We want to find the pressure at which TiSi2 (Fddd) has a volume per atom of 13.417 Å³, give or take 0.040 Å³. To find it, we run r2SCAN in GPAW 26.7.0. The set of possible runs is limited to 0, 3, 6 and 9 GPa.

So first we try 9 GPa. That gives 13.280 Å³.

The current value is too low. It is known that pressure lowers the volume per atom. Following that, the next setting is 6 GPa, with a result of 13.504 Å³. Here we run out of settings. The target, 13.417 Å³, falls between the results for 6 GPa and 9 GPa, which sit next to each other in the list, yet both miss the tolerance. The nearest is 6 GPa with 13.504 Å³, and a linear estimate between them puts the target at roughly 7.2 GPa.